I looked for the pressure at which SrHfAl2O6 (R32) has a band gap of 4.47 eV, allowing 0.01 eV either way, and used r2SCAN in VASP for every run. Runs can be done at 0, 4, 8 and 16 GPa and at no other setting.

I began with a run at 0 GPa and got 4.32 eV.

Starting from the extreme setting gave a result below the target, so there was only one direction left to go. I moved to 8 GPa, and the result was 4.47 eV.

Since this lies within the tolerance, no further runs were needed. The search took two runs in total.